Among 10 crystals of space group P3m1, we search for one with a band gap of 1.961 eV within 0.100 eV, calculating each candidate separately with HSE06 in PySCF 2.15.1. Structural relaxation was not part of these runs: it had been done before with PBEsol. The candidates, with their known mean atomic mass, are:

\begin{tabular}{lr}
\hline
candidate & mean atomic mass (u) \\
\hline
ScInN2 & 47 \\
Pb2SeS & 131 \\
HgPbSe2 & 141 \\
Al2InBi3 & 133 \\
Al2InP3 & 44 \\
AlGaSbP & 62 \\
Zn2SeS & 60 \\
YAlN2 & 36 \\
Ga3AsP2 & 58 \\
LaScO3 & 46 \\
\hline
\end{tabular}

Since earlier results for crystals of space group P3m1 show that a higher mean atomic mass mostly comes with a smaller band gap, the mean atomic mass serves as a guide.

1. Starting with YAlN2, the calculation gives a band gap of 3.042 eV.
2. To bring the value down, AlGaSbP is calculated (mean atomic mass 62 u, higher): 0.000 eV.
3. Too low, then. Next is Al2InP3, whose mean atomic mass of 44 u is lower, and it yields 2.003 eV.

Since this crystal meets the target, the search is complete after three runs.